Which of the films with (110) faces reaches the wanted ionisation energy

The question here is which of 11 films with (110) faces has an ionisation energy of 4.8 eV, within 0.2 eV. The ionisation energy was calculated with PBE in CP2K 2026.2, for one candidate at a time. All structures were taken from an earlier relaxation with PBEsol.

From earlier calculations, the band gap of each candidate is known. We list these values here.

```
candidate         crystal structure                     film  band gap (eV)
InCuSe2(110)                  I-42d                    8.2 Å          0.696
Si3Ge(110)                   Pmn2_1         10.4 Å, H-capped          1.388
YScInN3(110)                   I4mm                    4.7 Å          0.638
ScAlN2(110)                  P4/mmm                   10.7 Å          1.307
Sc2Si2O7(110)                  C2/m                    5.1 Å          3.704
ZrSiO4(110)                I4_1/amd                    4.7 Å          3.973
In5Sb2As3(110)                    –  11 Å, Sb at the surface          0.430
Mg5Zn2O7(110)                     –  10 Å, Zn at the surface          1.230
HfSnS4(110)                    Imma                   10.2 Å          1.119
Zn2GeO4(110)                  I-42d                   12.6 Å          2.060
Cs2TiBr2Cl4(110)               Imm2                   18.0 Å          1.719
```

Among films with (110) faces, a larger band gap mostly goes with a higher ionisation energy, according to earlier results. This guides which candidate to try next. We started with Sc2Si2O7(110), which gives 7.1 eV. This is above the target, so we turned to Cs2TiBr2Cl4(110), whose band gap of 1.719 eV is smaller. Its result is 6.1 eV. Too high a value calls for a smaller band gap. The next candidate is InCuSe2(110), at 0.696 eV, and it gives 5.0 eV. This crystal therefore meets the requirement, and no further candidates need to be calculated.